**A computational search of films with (100) faces that contain oxygen for a specified ionisation energy**

Using LDA in GPAW, we calculate the ionisation energy of 8 films with (100) faces that contain oxygen in sequence until one reaches 4.9 eV within 0.1 eV. Previous calculations provide the following values of mean nearest-neighbour distance for the candidates:

| candidate | crystal structure | film | mean nearest-neighbour distance (Å) |
|---|---|---|---|
| TiNbO4(100) | P-42_1m | 9.4 Å | 1.8747 |
| HfO2(100) | P4_2/nmc | 3.5 Å | 1.9677 |
| HfGeO4(100) | Cmmm | 6.5 Å | 1.8741 |
| HfTiO4(100) | I-4m2 | 5.8 Å | 1.8763 |
| ZrO2(100) | P4_2/nmc | 5.3 Å | 2.0443 |
| HfSnO4(100) | Cmmm | 10.1 Å | 1.9990 |
| GeO2(100) | rutile | 4.4 Å | 1.8183 |
| CuBiSeO(100) | P4/nmm | 3.9 Å | 2.1960 |

The choice of the next candidate follows a trend seen in earlier results for films with (100) faces that contain oxygen: a larger mean nearest-neighbour distance mostly accompanies a lower ionisation energy.

We start with HfO2(100), which gives 6.3 eV. This is too high, so a crystal with a larger mean nearest-neighbour distance follows: ZrO2(100), with 2.0443 Å. It gives 4.9 eV. With the target of 4.9 eV met, this crystal is the one sought, found after two runs.